Calculations with SevenNet-l3i5 in SevenNet 0.13.0 are used to identify which of 11 crystals of space group I-4m2 that contain arsenic has a density of 4.79 g/cm³, to within 0.09 g/cm³. They are done one candidate at a time.

The mean atomic mass is already known for each candidate and is listed below.

| candidate | mean atomic mass (u) |
|---|---|
| Al2GaSbAs2 | 66 |
| AlIn2As3 | 80 |
| CaCoAgAs2 | 71 |
| Ti4AsC | 46 |
| Al3As2P | 44 |
| SrNiCuAs2 | 72 |
| Ga3Sb2As | 88 |
| In5As4P | 90 |
| Sc2AsPO8 | 27 |
| Y2AsPO8 | 34 |
| Ga3AsP2 | 58 |

For crystals of space group I-4m2 that contain arsenic, earlier results indicate that a higher mean atomic mass mostly goes with a higher density, and the choice of candidates is guided by this. The first candidate is Al2GaSbAs2, and its density comes out as 4.20 g/cm³. Too low. We move to a higher mean atomic mass and take AlIn2As3, whose mean atomic mass is 80 u. The result is 4.83 g/cm³. This agrees with the target of 4.79 g/cm³ within the tolerance, which identifies the crystal sought after two runs.